The ionisation energy of 9 films with (001) faces that contain oxygen is calculated one candidate at a time, with PBE in GPAW, until one reaches 5.2 eV within 0.1 eV. Earlier calculations provide the mean nearest-neighbour distance listed below for each candidate.

| candidate | crystal structure | film | mean nearest-neighbour distance (Å) |
|---|---|---|---|
| Si5Se2O8(001) | – | 9 Å, Se at the surface | 1.70 |
| V2Sn3O10(001) | – | 8 Å, V at the surface | 1.92 |
| TaNO(001) | P2_1/c | 10.3 Å | 1.98 |
| ZnP2O6(001) | C2/c | 4.7 Å | 1.58 |
| MgO(001) | rock salt | 12.7 Å | 2.12 |
| ZnWO4(001) | P2/c | 10.0 Å | 1.83 |
| AlPO4(001) | P2_1 | 9.0 Å | 1.58 |
| Al2O3(001) | C2/m | 5.5 Å | 1.77 |
| NiWO4(001) | P2/c | 5.0 Å | 1.81 |

Earlier results for films with (001) faces that contain oxygen show that a larger mean nearest-neighbour distance mostly goes with a lower ionisation energy. This guides the choice of candidates.

The first candidate is TaNO(001), with an ionisation energy of 6.9 eV. The value lies above the target, so MgO(001) is chosen for its larger mean nearest-neighbour distance, 2.12 Å. It yields 5.2 eV. The target of 5.2 eV is met by MgO(001), at 5.2 eV, after two runs.